For CoCu2AuSn4 (P2/m), we search for the biaxial strain in the (001) plane that gives a mean nearest-neighbour distance of 2.634 Å within 0.002 Å. The runs use MACE-MPA-0 in MACE 0.3.16. Calculations are available only at -3, -2, -1 and 0 %.

We start at 0 %. This gives 2.646 Å.
The current result is too high. It is known that stretching a crystal usually moves its atoms apart. The search therefore moves to -1 %, which gives 2.633 Å.
With 2.633 Å at -1 %, the target of 2.634 Å is met after two runs.
An interpolation between the runs places exactly 2.634 Å at about -0.92 %.